For KLaPdO3 (C2/m), where does the mean nearest-neighbour distance hit 2.2282 Å, to within 0.0020 Å, as we vary the biaxial strain in the (010) plane? We find out with SevenNet-l3i5 in SevenNet. Now, runs can be done at -1.6, -0.8, 0, +0.8 and +1.6 %, but not at any other setting.

First we try 0 %. That gives 2.2189 Å. The value so far is too low, and since stretching a crystal usually moves its atoms apart, the next setting to try is +0.8 %, which gives 2.2292 Å. That is within the tolerance of the target, so the search stops here.